**Finding the strain along [010] under uniaxial stress at which NaLiAs2Se4 (Cm) reaches a target uniaxial stress**

Calculations at the PBEsol level in GPAW were used to locate the strain along [010] under uniaxial stress at which NaLiAs2Se4 (Cm) attains a uniaxial stress of -1.143 GPa, to within 0.200 GPa. Runs can be carried out only at -2, -1, +1 and +2 %, with no intermediate settings.

The first run, at +2 %, gives 1.736 GPa.

It is known that more stretching needs more tensile stress. As the value reached so far is too high, the search moves to the side this points to, where -1 % gives -1.019 GPa.

This agrees with the target of -1.143 GPa within the tolerance, and the search therefore ends here.